The question is which of 9 crystals of space group P-4m2 that contain nitrogen has a minimum optical phonon frequency of 51.6 cm⁻¹, within 9.0 cm⁻¹. We calculate the minimum optical phonon frequency one candidate at a time, with PET-MAD-S 1.6 in UPET. For each candidate the bulk modulus is known from earlier calculations, and the values are as follows.

```
candidate   bulk modulus (GPa)
Ba2Hf2H3N3                 105
CsZrCuN2                    75
KYCdN2                      43
ScInN2                     135
InBN2                      221
TiAlN2                     194
KLiPbN2                     49
B2PN                       228
NaHfCuN2                    72
```

We are guided by earlier results for crystals of space group P-4m2 that contain nitrogen, in which those with a higher bulk modulus mostly show a higher minimum optical phonon frequency.

We start with B2PN, which gives 432.3 cm⁻¹. That is too high, so we turn to a crystal with a lower bulk modulus: KYCdN2, whose bulk modulus is 43 GPa. It gives 59.8 cm⁻¹. That matches the target of 51.6 cm⁻¹, so this crystal is the one sought.